**Finding the biaxial strain in the (100) plane that gives NaNO2 (Imm2) its target volume per atom**

This memo tracks a search: for NaNO2 (Imm2), what biaxial strain in the (100) plane brings the volume per atom to 12.92 Å³ within 0.03 Å³? Each run uses PBEsol in VASP. We can run the calculations at -3.6, -2.4, -1.2 and 0 % and at no other settings.

At 0 %, the first result is 13.26 Å³. So far the result is too high. We know that stretching a crystal usually gives it more volume, so that points to −1.2 % as the next setting. It gives 13.11 Å³. A linear estimate from the last two points puts the target near −2.7 %, so we run the closest setting, −2.4 %, and get 12.97 Å³. That moved toward the target but fell short, so we push on to −3.6 % and get 12.84 Å³. Bottom line: no available setting meets the tolerance. The results for neighbours −3.6 % and −2.4 % sit on either side of 12.92 Å³. The nearer one is −2.4 %, at 12.97 Å³, and a straight-line fit between the two reaches the target at about −2.9 %.